The task is to locate the share of As replaced by P for which the band gap of GaAs (zinc blende) equals 0.81 eV, with a tolerance of 0.07 eV. All runs use HSE06@PBE in GPAW. Before these calculations, all structures had been relaxed using PBE. Runs can be carried out at 0, 25, 50, 75 and 100 %, and at no other settings.

For the first run, at 75 %, the value obtained is 1.92 eV. A second run at 25 % serves to find the direction, as the first value is too high. This run yields 1.21 eV. The direction of the last step was correct, but the target was not reached. Continuing to 0 % gives 0.85 eV. This lies within the tolerance, and the search ends.